## Searching among crystals that contain tellurium for a given longitudinal speed of sound

We are given 14 crystals that contain tellurium and wish to find one whose longitudinal speed of sound lies within 0.1 km/s of 3.9 km/s. The longitudinal speed of sound is computed for a single candidate at a time, with PBEsol in VASP 6.6.1. From earlier calculations, the volume per atom of each candidate is already known, as listed below.

| candidate | volume per atom (Å³) |
|---|---|
| Zn4TeS3 (P3m1) | 21.3 |
| Sn4Te3Se (P4/mmm) | 30.0 |
| NaBiTeSe (R3m) | 29.2 |
| Cd3HgTeSe3 (P3m1) | 29.8 |
| Y4TeSeO4 (Cmmm) | 17.9 |
| NbAg3Te3Se (R3m) | 30.3 |
| LuTlTe2 (R-3m) | 32.0 |
| Cs2TeI6 (Fm-3m) | 43.5 |
| Mg2AlAuTe4 (I-42m) | 31.3 |
| Na2Te (antifluorite) | 31.6 |
| Ga2Te5 (I4/m) | 30.1 |
| Mg2ZnHgTe3S (Pmm2) | 29.3 |
| Mg2TeSe (P-4m2) | 29.6 |
| MgZn3Te2Se2 (P3m1) | 26.2 |

Previous results for crystals that contain tellurium suggest that a larger volume per atom generally accompanies a lower longitudinal speed of sound. The choice of candidate is guided by this. The search opens with NbAg3Te3Se, which gives 2.6 km/s. The result is below the target. The next candidate should have a smaller volume per atom, and Y4TeSeO4, at 17.9 Å³, gives 4.9 km/s. A linear estimate from the last two results points to a volume per atom of roughly 23.3 Å³. Among those not yet tried, Zn4TeS3 lies nearest with 21.3 Å³, and we obtain 4.8 km/s. The result is above the target. The next candidate should have a larger volume per atom, and MgZn3Te2Se2, at 26.2 Å³, gives 3.9 km/s. This crystal is therefore the one we wanted, found after four runs.